**Young's modulus of crystals that contain tantalum: screening for a target value**

A crystal with a Young's modulus of 318.1 GPa (tolerance 10.0 GPa) is sought among 12 crystals that contain tantalum. Each candidate is calculated in turn, using PET-OMat-S in UPET. The table below lists the volume per atom for each candidate, as obtained in earlier calculations.

| candidate | volume per atom (Å³) |
|---|---|
| TaNbSb2 (Cm) | 21.6 |
| LuTaP2Cl2 (R-3m) | 21.4 |
| TaSi5C6 (P3m1) | 11.1 |
| TiTa2AlCo8 (P3m1) | 12.3 |
| Ta2Mo3CN4 (P3m1) | 10.6 |
| TaRuN2 (P-3m1) | 10.4 |
| TiTaSi4 (P2/c) | 14.4 |
| TaNb4N5 (C2/m) | 11.1 |
| HfTa2C3 (P-3m1) | 11.6 |
| HfTaN (Pm) | 14.3 |
| Ta2Ni (I4/mcm) | 15.6 |
| Ta2NbSi6 (C222) | 14.7 |

Previous results show that, for crystals that contain tantalum, the volumes per atom and Young's moduli mostly move in opposite directions: a larger volume per atom goes with a lower Young's modulus. The choice was made accordingly.

Ta2Mo3CN4 is calculated first: 471.6 GPa.

Since the result is too high, Ta2NbSi6 follows, its volume per atom being larger at 14.7 Å³. It gives 311.9 GPa.

This matches the target within the tolerance, and the search ends with this crystal.